This search targets a Debye temperature of 389.34 K (within 1.00 K) for HfSiC2 (P3m1), varying the biaxial strain in the (0001) plane. All runs use PBEsol in Quantum ESPRESSO 7.5. Runs can be performed at -1.6, -0.8, 0, +0.8 and +1.6 %, but not at any intermediate setting.

Starting at 0 %, we obtain 410.50 K. Too high so far. To see which way to move, we add a run at −1.6 %, giving 388.95 K. The result falls within the tolerance, and no further runs are needed. By interpolation, the setting for exactly 389.34 K is close to −1.571 %.